## The Young's modulus across crystals of 5 elements: looking for a given value

This section searches 11 crystals of 5 elements for one with a Young's modulus of 108.56 GPa. A deviation of 8.00 GPa is allowed. Each candidate is calculated separately with SevenNet-l3i5 in SevenNet 0.13.0.

For each candidate, the volume per atom is already known from earlier work. The table shows these values.

```json
[
  {"candidate": "HfTiNbVSi8", "structure": "Cm", "volume per atom (Å³)": 14.8},
  {"candidate": "RbMg2BO3F2", "structure": "R32", "volume per atom (Å³)": 18.1},
  {"candidate": "V4Co2Ni2SiGe3", "structure": "Fmm2", "volume per atom (Å³)": 14.1},
  {"candidate": "Sr2CaMgC4O12", "structure": "Pm", "volume per atom (Å³)": 12.2},
  {"candidate": "Na4SiGeS5O", "structure": "Cm", "volume per atom (Å³)": 23.4},
  {"candidate": "AlGaIn2Te3Se", "structure": "Immm", "volume per atom (Å³)": 27.9},
  {"candidate": "Y2Sc6AlGaN10", "structure": "P1", "volume per atom (Å³)": 11.9},
  {"candidate": "AlGa3TeSeS2", "structure": "P1", "volume per atom (Å³)": 26.9},
  {"candidate": "ZrTiSi2N4O2", "structure": "P1", "volume per atom (Å³)": 14.9},
  {"candidate": "Mg2ZnAl2Si3N8", "structure": "Pm", "volume per atom (Å³)": 10.8},
  {"candidate": "Sr2Li2SeSF2", "structure": "P4mm", "volume per atom (Å³)": 18.7}
]
```

We use a trend to guide the search. For crystals of 5 elements, earlier results link a larger volume per atom to a lower Young's modulus in most cases. The search begins with Sr2Li2SeSF2. Its Young's modulus is 72.60 GPa. This is too low. The next choice is ZrTiSi2N4O2, which has a smaller volume per atom of 14.9 Å³. Its result is 104.65 GPa. The target of 108.56 GPa is met within the tolerance. The search over crystals took two runs.